Which of the 11 crystals that contain oxygen reaches a density of 9.1 g/cm³, within 0.1 g/cm³? The candidates are calculated in turn with PBEsol, using VASP 6.6.1.

Each candidate's mean atomic mass is available beforehand and is shown in the table.

```
candidate	mean atomic mass (u)
Rb2BaMgP2O8 (P-3m1)	37.3
GaInAg2O4 (P2/m)	58.0
Cu4SiSnO8 (I-4)	37.8
TiNbMo2O8 (Immm)	38.4
TaSbO4 (Pc)	61.1
AlPO4 (P6_3mc)	20.3
V3MoO8 (P2/m)	31.4
Rb2KTaNb2O9 (P3m1)	48.1
MnNiBi2O6 (R3)	62.8
ScIn2Cu3O6 (P-3m1)	46.8
BaTiAl2O6 (P2_1/m)	33.5
```

In earlier results for crystals that contain oxygen, the mean atomic mass and the density mostly rise together: a higher mean atomic mass goes with a higher density. This is used to select the next candidate.

Starting with ScIn2Cu3O6, the density is found to be 5.8 g/cm³.

Since the value lies below the target, MnNiBi2O6 follows, with its higher mean atomic mass of 62.8 u. It yields 9.1 g/cm³.

This agrees with the target of 9.1 g/cm³ within the tolerance, which identifies the crystal sought after two runs.